The aim is to find the biaxial strain in the (0001) plane that gives NaCrS2 (R-3m) a band gap of 0.92 eV, within 0.01 eV. This is worked out with a series of calculations using PBE in FLEUR. These calculations start from structures that had already been relaxed with another method, PBEsol. The possible settings are -3, -2, -1 and 0 %. Runs at other values are not an option.

At 0 %, the first calculation comes out at 1.00 eV. The opening run sat at one end of the range of settings, and its value was too high. With only one direction left to explore, we move to -2 %, which produces 0.83 eV.

Drawing a straight line through the last two results puts the target near -0.9 %. We take -1 %, the closest setting on offer, and get 0.92 eV. That is within the tolerance, so the search ends here after three runs.